At which biaxial strain in its plane does the ionisation energy of MoO3 (single layer) come to 8.519 eV, within 0.006 eV? PBEsol calculations in VASP were used to find out. The calculations could be set up at 0, +0.5, +1 and +2 % and at no other settings.

At 0 %, the initial run yielded 8.492 eV. Since the first run was already at the limit of the range and gave too low a value, the remaining settings all lay in one direction. +1 % was selected next. Result: 8.550 eV. The last two runs, joined by a straight line, indicated about +0.47 %. At +0.5 %, the closest available, the result was 8.521 eV. The tolerance was met, and the search ended here.

A complete log of the runs, in order of execution, follows.

```
strain (%)	ionisation energy (eV)
0	8.492
1	8.550
0.5	8.521
```